A target band gap among crystals that contain indium

I have 10 crystals that contain indium to choose from and want one with a band gap of 1.1 eV, within 0.1 eV. The band gap is calculated with PBEsol in VASP, candidate by candidate.

The table below gives the mean atomic mass of each candidate, which is known in advance.

| candidate | structure | mean atomic mass (u) |
|---|---|---|
| YInN2 | P-3m1 | 57.94 |
| Sc5In3N8 | P3m1 | 42.58 |
| GaIn2 | I4/mmm | 99.79 |
| LiInSi2O6 | Pmm2 | 27.39 |
| ScInO3 | Cc | 41.55 |
| ScAlIn2N4 | Cmmm | 44.70 |
| GaIn2N3 | Cmc2_1 | 56.90 |
| ScAl2InN4 | I-4m2 | 33.72 |
| In2AgSn2 | I4mm | 114.99 |
| GaInN2 | Pmmn | 53.14 |

Earlier results for crystals that contain indium show that those with a higher mean atomic mass mostly have a smaller band gap. I use this to guide my choice. My first calculation is for ScAl2InN4, and it gives 1.9 eV. To bring the value down, I go to a crystal with a higher mean atomic mass: YInN2 (57.94 u). It gives 0.7 eV. The linear estimate from the last two results is a mean atomic mass of about 49.87 u. Among the remaining crystals, GaInN2 with 53.14 u is nearest, and its result is 0.4 eV. The result for GaInN2 moved away from the target, against the rule of thumb, so the mean atomic mass is not all that counts. I carry on with the search. Since the value is too low, I choose a crystal with a lower mean atomic mass, namely ScInO3 at 41.55 u. Its result is 2.4 eV. A linear estimate based on the last two results points to a mean atomic mass of about 49.08 u. With 44.70 u, ScAlIn2N4 is the closest candidate left. It gives 1.1 eV. This crystal meets the requirement, so no further candidates need to be checked.